## Steering Zn (hcp) towards a target mean nearest-neighbour distance through the strain along [0001] under uniaxial stress

At what strain along [0001] under uniaxial stress does the mean nearest-neighbour distance of Zn (hcp) reach 2.614 Å, to within 0.001 Å? Calculations with r2SCAN in the unnamed code answer the question. Any answer has to come from a short list, since runs are available at -2, -1, 0, +1 and +2 % and nowhere in between.

At 0 %, the starting point, the result is 2.619 Å.

So far the value is too high, and with a single run there is no telling which direction helps. At +2 %, the second run gives 2.614 Å.

This falls within the tolerance of the target, and the search ends after two runs.